# Na2CrNiF7 (Imma): setting the mean nearest-neighbour distance by varying the biaxial strain in the (001) plane

The aim is to find the biaxial strain in the (001) plane that brings the mean nearest-neighbour distance of Na2CrNiF7 (Imma) to 2.0153 Å, with a tolerance of 0.0006 Å. Runs were done with SevenNet-l3i5+D3(BJ) in SevenNet 0.13.0. It should be kept in mind that calculations are possible at -1.5, -1, -0.5 and 0 % and at no other settings.

At 0 %, a value of 2.0198 Å is obtained. The value so far is too high. Since stretching a crystal usually moves its atoms apart, the next run uses -0.5 %, which gives 2.0168 Å. The direction was correct but the step was too short. At -1.5 %, further along, 2.0110 Å is obtained. Since the target falls between the values obtained at -1.5 % and -0.5 %, a run at -1 % was made, giving 2.0139 Å. The search ends without a match. The settings -1 % and -0.5 % are neighbours and bracket the target of 2.0153 Å, yet both results lie outside the tolerance. -1 % comes closest, giving 2.0139 Å, and linear interpolation places the target at about -0.76 %.